Among 14 crystals with the wurtzite structure, one is sought whose density equals 7.40 g/cm³ to within 0.20 g/cm³. Calculations with rVV10 in Quantum ESPRESSO are made for a single candidate at a time. The search is guided by the mean atomic mass, which is already known for all candidates:

| candidate | mean atomic mass (u) |
|---|---|
| HgSe | 140 |
| GaP | 50 |
| GaAs | 72 |
| SiC | 20 |
| AlAs | 51 |
| InN | 64 |
| WN | 99 |
| ZnSe | 72 |
| BN | 12 |
| GaSb | 96 |
| MoN | 55 |
| CdSe | 96 |
| GaN | 42 |
| GeTe | 100 |

For crystals with the wurtzite structure, previous results indicate that the density is mostly higher where the mean atomic mass is higher, and the search makes use of this. A first calculation, for CdSe, returns 5.36 g/cm³. This is too low, so a crystal with a higher mean atomic mass comes next: HgSe, whose mean atomic mass is 140 u. It gives 7.46 g/cm³. This meets the target of 7.40 g/cm³ to within tolerance, and the search among the crystals ends.